**Finding the thickness of a film with (0001) faces that gives CdSnO3 (R-3) the wanted electron affinity**

We looked for the thickness of a film with (0001) faces at which the electron affinity of CdSnO3 (R-3) comes to 4.77 eV, give or take 0.05 eV. All runs were done with PBEsol in VASP. Keep in mind that results exist only at 5, 10, 15 and 20 Å.

A first calculation at 20 Å comes out at 5.08 eV.
An extreme setting was tried first. The value there is too high. Only one direction is left open. Setting 10 Å is run next. It yields 4.79 eV.
That is within the tolerance, so the search stops here.